**Target density of states near the Fermi level among crystals that contain tantalum**

A crystal with a density of states near the Fermi level of 1.196 states/eV per atom, within 0.040 states/eV per atom, is sought among 12 crystals that contain tantalum. One candidate at a time is calculated with MS2 in GPAW 26.7.0. Structure relaxation had been done separately with PBEsol.

The candidates and their known mean atomic masses are listed below.

```
candidate,mean atomic mass (u)
Ti2TaC3 (P-3m1),52
Ta3Co3SiGe2 (P-6),99
TaSiC2 (P6_3mc),58
TaVWC3 (P3m1),75
TaCo3 (Cu3Au type),89
Ta6AuPd (Pm-3),174
TaMoN2 (P-6m2),76
Ta6AgAu (Pm-3),174
TaNiSi (half-Heusler),89
TaGa3 (I4/mmm),98
TaNbP2 (Pmm2),84
ScTaB2 (Pmn2_1),62
```

Earlier results for crystals that contain tantalum show that those with a higher mean atomic mass mostly have a higher density of states near the Fermi level. This guides the choice among the candidates.

1. The first calculation, for TaNbP2, gives 0.165 states/eV per atom.
2. Too low a result calls for a higher mean atomic mass. The candidate Ta6AuPd, at 174 u, gives 1.192 states/eV per atom.

This value is within the tolerance. The search ends with this crystal, after two runs.